### Reaching a target volume per atom in ReWO6 (P4/mmm) by adjusting the pressure

For ReWO6 (P4/mmm), the aim is a volume per atom of 13.692 Å³, within 0.020 Å³. The pressure is varied, and each setting is calculated with PBE in VASP. Runs can be carried out at 0, 3, 6 and 9 GPa, and at no other setting.

The search begins at 0 GPa, which yields 13.854 Å³.
So far the value is too high. The relevant fact is that pressure lowers the volume per atom. Accordingly, 3 GPa is tried next. Its result is 13.686 Å³.
The target of 13.692 Å³ is thus met within the tolerance. The search ends after two runs.